Which biaxial strain in the (0001) plane gives the wanted mean nearest-neighbour distance for LiF (wurtzite)

The mean nearest-neighbour distance of LiF (wurtzite) should come to 1.8703 Å, within 0.0020 Å. The question is which biaxial strain in the (0001) plane achieves this. Runs with PET-OMAD-S in UPET are used to find out. Settings are fixed in advance. They are -2, -1, 0, +1 and +2 %, and runs are possible at these only.

The opening run uses 0 %. It yields 1.8643 Å.

So far the result is too low. Since stretching a crystal usually moves its atoms apart, the search moves to +1 %. That run gives 1.8717 Å. This is within the tolerance. The search ends.